The aim is to identify, among 9 crystals that contain copper, one with an elastic constant C33 of 473.5 GPa within 20.0 GPa, and to this end the candidates are calculated one at a time with r2SCAN+rVV10 in the unnamed code.

Earlier calculations have already provided the mean nearest-neighbour distance for every candidate, and these values are collected below.

```
candidate  structure  mean nearest-neighbour distance (Å)
GaCuSe2        P-4m2                               2.3958
Cu3AgO2         R-3m                               1.8846
AlInCu2O4      P-3m1                               1.8921
Sr2CuTeO6       I4/m                               2.0675
AlGaCu2O4      P-3m1                               1.8731
InCuSe2        I-42d                               2.4585
Cu2SeS         P-6m2                               2.4849
ScAlCu2O4      P-3m1                               1.8782
CrCu2S4        P-42m                               2.1601
```

Previous results for crystals that contain copper suggest an opposing trend: where the mean nearest-neighbour distance is larger, the elastic constant C33 is mostly lower, and the search draws on this.

The search begins with GaCuSe2, whose elastic constant C33 comes out as 100.3 GPa. With the value too low, the next choice is AlInCu2O4, which has a smaller mean nearest-neighbour distance of 1.8921 Å and gives 478.2 GPa. This crystal is therefore the one that was sought, and the search ends here.